Target: a mean nearest-neighbour distance of 3.12 Å for ThP (CsCl type), within 0.01 Å. Parameter: share of P replaced by As. Method: r2SCAN in the unnamed code. Settings other than 0, 25, 50, 75 and 100 % cannot be run.

Run 1 at 75 % gives 3.14 Å. As the value is too high and one run gives no direction, a second calculation is performed at 25 %, with the result 3.10 Å. A straight line through the last two runs reaches the target at about 50 %. The nearest available setting is 50 %, which gives 3.12 Å. This is within the tolerance, and the search ends.

A complete list of the runs, in order of execution, follows.

| share replaced (%) | mean nearest-neighbour distance (Å) |
|---|---|
| 75 | 3.14 |
| 25 | 3.10 |
| 50 | 3.12 |